The aim is to locate the strain along [010] under uniaxial stress for which Ba2CuO3 (Immm) has a uniaxial stress of -3.2 GPa, accurate to 0.3 GPa, and VASP 6.6.1 calculations at the PBEsol level serve this purpose. In practice this question can only be addressed at -2.4, -1.2, +1.2 and +2.4 %, since these are the only settings at which runs are possible.

The search begins at -1.2 %, where the result is -1.5 GPa.

The result so far was too high, and since more stretching needs more tensile stress, the next run used -2.4 %, which gave -3.1 GPa. This value is within the tolerance of the target, so no further runs were needed, and the search was complete after two runs.